### A wanted maximum zone-centre phonon frequency without LO shift for V2C (CdI2 type), reached by changing the biaxial strain in the (0001) plane

Goal: the biaxial strain in the (0001) plane at which the maximum zone-centre phonon frequency without LO shift of V2C (CdI2 type) reaches 540.75 cm⁻¹, within 1.00 cm⁻¹. Calculations use MACE-MPA-0 in MACE. The choice is limited to 0, +0.75, +1.5 and +2.25 %. Runs at other settings are not possible.

Run 1, at +1.5 %: 544.57 cm⁻¹. This is too high. One run does not show which way to go, so a second run is made at +2.25 %. It gives 538.35 cm⁻¹. The target 540.75 cm⁻¹ lies between the results for +1.5 % and +2.25 %. These two are neighbours among the available settings. Both results are outside the tolerance. The closest is +2.25 %, at 538.35 cm⁻¹. Linear interpolation puts the target at about +1.96 %.